This search finds the thickness of a film with (100) faces that gives ZrTaCu (I4mm) a density of states near the Fermi level of 1.21 states/eV per atom, within 0.01 states/eV per atom. Each run is an r2SCAN+SOC calculation in the unnamed plane-wave code. The geometries used here were relaxed with PBEsol in an earlier step. Only the settings 4.3, 5.8, 7.2 and 8.6 Å can be computed.

Run one, at 7.2 Å: 0.98 states/eV per atom. The value lies below the target. With one point the direction is unknown, so a second run follows at 5.8 Å, giving 1.01 states/eV per atom.

Still short of the target after a step in the right direction. Going on to 4.3 Å gives 1.21 states/eV per atom. This matches the target within the tolerance. The search ends here, after three runs.